The question here is at which biaxial strain in the (111) plane the mean nearest-neighbour distance of SrGeO3 (cubic perovskite) reaches 2.0479 Å, within 0.0020 Å. We answer it with r2SCAN calculations in VASP 6.6.1. The settings we can run are -3.6, -2.4, -1.2 and 0 %, and those are the only ones available to us.

At 0 %, our first calculation comes out at 2.0626 Å. The value so far is too high. We know that stretching a crystal usually moves its atoms apart, so the next setting should be on the side this points to. That is -2.4 %, and it gives 2.0308 Å.

From the last two runs, a linear estimate says about -1.1 %. We go to -1.2 %, as close as we can get, and the result is 2.0465 Å. This is close enough to 2.0479 Å, and we can stop after three runs.